Here we search for the pressure that gives FeC5O5 (C2/c) a lattice parameter a of 11.279 Å, to within 0.030 Å. The calculations are done with r2SCAN+D3(BJ), using the unnamed plane-wave code. The settings available to us are limited to 0, 1, 2 and 3 GPa, so the search has to stay within these values.

We begin at 0 GPa. This first run gives 11.517 Å.

The value so far is too high. We know that pressure usually shortens the lattice parameters, so the next setting should lie on the side this points to. We try 1 GPa, which gives 11.260 Å.

This is close enough to the target of 11.279 Å, so the search ends after two runs.